Finding the biaxial strain in the plane normal to [001] at which Ir (fcc) reaches a target volume per atom

We now ask at which biaxial strain in the plane normal to [001] the volume per atom of Ir (fcc) reaches 14.86 Å³, to within 0.05 Å³, and we answer this with calculations using r2SCAN in the unnamed code. The only settings at which we can run the calculation are -1.12, 0, +1.7, +3.81, +4.79 and +4.86 %.

We begin at +4.86 %, where the calculation yields 15.04 Å³. So far the result is too high. Physics tells us that stretching a crystal usually gives it more volume, and following that hint we move to +1.7 %, where the value comes out at 14.50 Å³.

By a linear estimate from the last two runs, the target should lie at about +3.807 %. The run at +3.81 %, the nearest setting available, gives 14.86 Å³. Since this is within the tolerance of the target, the search ends at this point.